# Tuning the effective hole mass of MgZn3O4 (Cmc2_1) by share of Zn replaced by Cd

The aim is to find the share of Zn replaced by Cd that brings the effective hole mass of MgZn3O4 (Cmc2_1) to 0.439 mₑ, to within 0.006 mₑ. Each run is a calculation with PBEsol in Quantum ESPRESSO 7.5. Calculations are available only at 0, 16.7, 66.7, 83.3 and 100 %.

The search begins at 0 %, which gives 0.725 mₑ. At the first setting, which lies at the edge of the range, the value was too high. The search continues on the only side left, with 16.7 %, and the result is 0.662 mₑ. A straight line through the last two runs reaches the target at about 76 %. The nearest available setting is 83.3 %, which gives 0.426 mₑ. Since the target falls between the values at 16.7 % and 83.3 %, a run is made at 66.7 %, which lies in between. It gives 0.442 mₑ. The target is reached within the tolerance, and the search finishes here.